### Screening crystals that contain sodium for a prescribed formation energy

Among 10 crystals that contain sodium, we seek one with a formation energy of -1.76 eV/atom within 0.09 eV/atom. The formation energy is calculated for one candidate at a time with PBE in VASP 6.6.1. The volume per atom of each candidate, known from earlier calculations, is listed below.

```
candidate              volume per atom (Å³)
Na2MoSe4 (P-62m)                       23.7
NaTaO3 (Amm2)                          12.6
Na2SrSnO4 (P-6m2)                      16.5
Na2MnZnP2 (P-4m2)                      18.7
Na2NbSbO6 (Fm-3m)                      12.4
NaSmS2 (P4/mmm)                        23.4
NaLiS2 (P3m1)                          19.9
NaTaO3 (R3c)                           12.2
NaBeAs (half-Heusler)                  16.7
NaLiSO (P3m1)                          17.0
```

Within crystals that contain sodium, a larger volume per atom has mostly been found together with a higher formation energy in previous results, and this observation informs which candidate is examined next.

1. We begin with Na2NbSbO6, for which the formation energy comes out as -2.04 eV/atom.
2. This result is too low, so a crystal with a larger volume per atom is chosen next: NaTaO3 (Amm2), with a volume per atom of 12.6 Å³. It gives -2.65 eV/atom.
3. For NaTaO3 (Amm2), the value departed from the target against expectation, so the volume per atom alone does not determine the outcome. The search proceeds nonetheless. With the result too low, NaBeAs is selected for its larger volume per atom (16.7 Å³). Its calculated value is -0.09 eV/atom.
4. This result is too high, so a crystal with a smaller volume per atom is chosen next: Na2SrSnO4, with a volume per atom of 16.5 Å³. It gives -1.76 eV/atom.

This crystal is therefore the one sought, and the search ends after four runs.